We search 11 crystals that contain zinc for one with a band gap of 1.75 eV, within 0.10 eV, and calculate each candidate in turn with PBE in GPAW 26.7.0. The crystal structures used here are relaxed beforehand with LDA.

The table lists the mean atomic mass of each candidate, which is already known.

| candidate | structure | mean atomic mass (u) |
|---|---|---|
| Sr2ZnWO6 | P2_1/c | 52 |
| Zn8Cd2Te3Se4S3 | Pm | 77 |
| Zn3BeCd4Se8 | Pm | 80 |
| Zn8SeS7 | P3m1 | 52 |
| LiZnSb | P6_3mc | 65 |
| ZnAl4Pt | I422 | 61 |
| ZnS | zinc blende | 49 |
| K2Zn3TeN2 | P6/mmm | 54 |
| Li6Zn2Pt6GeSn | Fmm2 | 96 |
| Zn5CdTe2Se3S | Cm | 80 |
| Zn5Cd3S8 | Pm | 58 |

For crystals that contain zinc, earlier results link a higher mean atomic mass to a smaller band gap in most cases, and we pick candidates accordingly. We begin with Zn8Cd2Te3Se4S3 and obtain a band gap of 0.75 eV. This is too low, so we move to a crystal with a lower mean atomic mass: ZnAl4Pt, with 61 u. It gives 0.00 eV. The result for ZnAl4Pt moves away from the target, against the rule of thumb, so the mean atomic mass does not decide everything. Since the value is too low, we try ZnS, which has a lower mean atomic mass (49 u). It gives 2.38 eV. The result is too high. Next comes Zn5Cd3S8, whose mean atomic mass is higher at 58 u, and it yields 1.74 eV. We reach the target with Zn5Cd3S8 at 1.74 eV, after four runs in all.